### Adjusting pressure to reach a target lattice parameter b in Ge5Se3S2 (Immm)

For Ge5Se3S2 (Immm), the pressure is sought at which the lattice parameter b equals 5.4528 Å to within 0.0030 Å. The lattice parameter b is calculated with PBEsol using GPAW. Calculations could be carried out only at the following settings: 0, 0.5, 1 and 2 GPa.

Starting at 0 GPa, the calculation yielded 5.4738 Å.

It is known that pressure usually shortens the lattice parameters. As the present value is too high, the search moved to 1 GPa, which gave 5.4484 Å.

The runs at 0 GPa and 1 GPa fall on either side of the target. The next calculation, at 0.5 GPa, gave 5.4610 Å.

The target of 5.4528 Å is bracketed by the results for 0.5 GPa and 1 GPa, which are neighbours among the available settings. Both miss the tolerance, so no setting is accepted. The result for 1 GPa is the closest, at 5.4484 Å. By linear interpolation the target would be reached at about 0.83 GPa.